Using r2SCAN in VASP, we look for the biaxial strain in the (001) plane at which the band gap of PbS (rock salt) equals 0.823 eV to within 0.008 eV. Keep in mind that calculations are available only at 0, +1.2, +2.4 and +3.6 %, so the answer has to be one of these settings.

At +1.2 %, the first calculation yields 0.769 eV. Since the result lies below the target and a single run shows no trend, we add a run at +2.4 %. It gives 0.819 eV. The result lies within the tolerance, and we are done.